A crystal with the target transverse speed of sound among crystals of the Cu3Au type that contain zinc

The question is which of 9 crystals of the Cu3Au type that contain zinc reaches a transverse speed of sound of 1.86 km/s within 0.06 km/s. Each candidate gets its own PBEsol calculation in Quantum ESPRESSO.

The volume per atom of each candidate is known from earlier calculations:

```json
[
  {"candidate": "TiZn3", "volume per atom (Å³)": 14.3},
  {"candidate": "ZnNi3", "volume per atom (Å³)": 10.9},
  {"candidate": "HfZn3", "volume per atom (Å³)": 15.6},
  {"candidate": "ZrZn3", "volume per atom (Å³)": 16.0},
  {"candidate": "Zn3Au", "volume per atom (Å³)": 14.5},
  {"candidate": "VZn3", "volume per atom (Å³)": 13.2},
  {"candidate": "NaZn3", "volume per atom (Å³)": 16.7},
  {"candidate": "ZnAu3", "volume per atom (Å³)": 16.2},
  {"candidate": "NbZn3", "volume per atom (Å³)": 14.5}
]
```

The choice is guided by earlier results for crystals of the Cu3Au type that contain zinc, where a larger volume per atom has mostly come with a lower transverse speed of sound.

1. For ZrZn3, the first candidate, I get 2.65 km/s.
2. Too high, so I move to a larger volume per atom and pick NaZn3 (16.7 Å³). The result is 1.85 km/s.

The result is close enough to 1.86 km/s, which makes this the crystal I was after.